The question is which of 10 lead-doped crystals has a substitution energy of 3.57 eV, within 0.10 eV. The substitution energy is calculated with PBEsol in CP2K, one candidate at a time. Values of the change in volume per atom from earlier calculations are available for all candidates and are given in the table.

```
candidate   crystal structure                                                                defect  change in volume (%)
CaSb2                    Cmcm                                            Pb-doped, cell of 24 atoms                  0.68
AlBSb2                    R3m                                            Pb-doped, cell of 28 atoms                  2.22
Ba2NaLiH6               Fm-3m                                            Pb-doped, cell of 40 atoms                  4.66
InNi3Sn2               P6/mmm                                            Pb-doped, cell of 36 atoms                  0.67
SnSe                rock salt                                            Pb-doped, cell of 32 atoms                  0.49
Ba4Bi3                  I-43d                                            Pb-doped, cell of 28 atoms                  0.22
AlNi2AuSb2                R3m                                            Pb-doped, cell of 24 atoms                  1.02
SrF2                   I4/mmm  Pb-doped, −2.25% biaxial strain in the (001) plane, cell of 24 atoms                  0.77
GaInTe2                I4/mcm                                            Pb-doped, cell of 32 atoms                  0.18
InMo3Te3               P6_3/m                                            Pb-doped, cell of 28 atoms                 -0.47
```

For lead-doped crystals, earlier calculations indicate that the substitution energy is mostly higher where the change in volume per atom is larger. The search made use of this. Starting with Pb-doped InNi3Sn2, the calculation gives a substitution energy of 0.89 eV. Too low a value calls for a larger change in volume per atom, so Pb-doped Ba2NaLiH6, with 4.66 %, follows and gives 3.59 eV. This crystal is therefore the one that was sought, and the search ended there.